Screening crystals that contain copper for a given density of states at the Fermi level

The goal is a crystal with a density of states at the Fermi level of 0.499 states/eV per atom. A deviation of up to 0.010 states/eV per atom is accepted. There are 9 crystals that contain copper to choose from. We calculate them one by one with LDA in GPAW. These calculations start from structures relaxed beforehand with PBE.

The known mean atomic mass of the candidates is as follows.

| candidate | mean atomic mass (u) |
|---|---|
| GaInNi2Cu2 (P-6m2) | 71.50 |
| AlInCu2Pt2 (P-6m2) | 109.84 |
| GaInCo2Cu2 (P-6m2) | 71.58 |
| GaNi2Cu2Ag3 (Pmmm) | 79.73 |
| GaInCu2Pd2 (P-6m2) | 87.41 |
| AlInCo2Cu2 (P-6m2) | 64.46 |
| Ti2CuAg (P4mm) | 66.79 |
| AlInCu2Au2 (P-6m2) | 110.47 |
| Ni2CuSn (Heusler) | 74.91 |

In earlier results for crystals that contain copper, the mean atomic mass and the density of states at the Fermi level mostly move in opposite directions. A higher mean atomic mass thus points to a lower density of states at the Fermi level. This guides the choice.

The first candidate is AlInCu2Au2. Its density of states at the Fermi level comes out at 0.202 states/eV per atom. Too low. The next candidate should have a lower mean atomic mass. GaNi2Cu2Ag3, at 79.73 u, gives 0.312 states/eV per atom. This is too low. So a crystal with a lower mean atomic mass is next: AlInCo2Cu2, with a mean atomic mass of 64.46 u. It gives 0.649 states/eV per atom. From the last two results, a linear estimate gives a mean atomic mass of about 71.26 u. Among the remaining crystals, GaInNi2Cu2 is nearest, at 71.50 u. The calculation gives 0.496 states/eV per atom. This is the crystal that was looked for. The search took four runs.